Our aim is a crystal with a longitudinal speed of sound of 3.103 km/s, within 0.060 km/s, among 8 crystals of space group P4/mmm. We calculate candidates one after the other with SevenNet-0 in SevenNet 0.13.0. The candidates and their volumes per atom, known from earlier calculations, appear in the table.

| candidate | volume per atom (Å³) |
|---|---|
| SrCaTa2O6 | 13.3 |
| ZrTaC2 | 12.1 |
| CsLaGe2O6 | 12.3 |
| Pb2SeS | 28.6 |
| CsLaPb2O6 | 16.2 |
| Hf2CN | 12.1 |
| ZrHfAsC | 16.4 |
| CsLaSn2O6 | 14.3 |

The search relies on earlier results for crystals of space group P4/mmm, in which a larger volume per atom mostly comes with a lower longitudinal speed of sound.

1. The search begins with ZrTaC2. Its longitudinal speed of sound is 6.984 km/s.
2. To bring the value down, we take Pb2SeS, a crystal with a larger volume per atom of 28.6 Å³. The result is 3.127 km/s.

The result for Pb2SeS, 3.127 km/s, meets the target of 3.103 km/s, so we stop here.